Using PET-OMat-S in UPET, the strain normal to the plane of CdSe (zinc blende) is calculated at several values of the biaxial strain in the (111) plane until it comes to 0.6 %, within 0.1 %. Only the following settings can be run: -1.5, -0.75, +0.75 and +1.5 %.

A first calculation at −1.5 % gives 1.2 %.

Current value: too high. Because a crystal that is stretched in a plane usually gets thinner across it, the search moves toward +0.75 %. Result: −0.6 %.

The linear estimate from the last two runs is about −0.75 %. The nearest setting that can be used is −0.75 %. It gives 0.6 %.

With this, the target 0.6 % is met within the tolerance. The search is complete.